For WMoSe4 (P-3m1), the aim is to locate the pressure at which the volume per atom equals 19.263 Å³ within 0.080 Å³. The runs below were done with LDA in SIESTA. For this question the available runs cover 0, 1.5, 3 and 6 GPa only.

Starting at 0 GPa, the calculation gives 19.818 Å³.

Given that pressure lowers the volume per atom, a result that is too high calls for a move toward 1.5 GPa. The run there gives 19.290 Å³. The value is close enough to the target of 19.263 Å³, which ends the search after two runs.